# Tuning the electron affinity of MgO (rock salt) through the thickness of a film with (001) faces

Using Quantum ESPRESSO 7.5 at the PBE level, I search for the thickness of a film with (001) faces that brings the electron affinity of MgO (rock salt) to 1.857 eV, with a tolerance of 0.020 eV. The geometries come from an earlier relaxation with PBEsol, not from the method used for the properties. For this question I was limited to 4.2, 8.4, 12.6 and 16.8 Å.

I start at 16.8 Å and obtain 1.492 eV. My first result, obtained at one limit of the settings, was below the target. With only one direction left to explore, I ran 8.4 Å next and obtained 1.602 eV. The last step helped but did not go far enough. A run further on, at 4.2 Å, yields 1.868 eV. The result agrees with 1.857 eV within the tolerance, which concluded the search. In total I made three runs.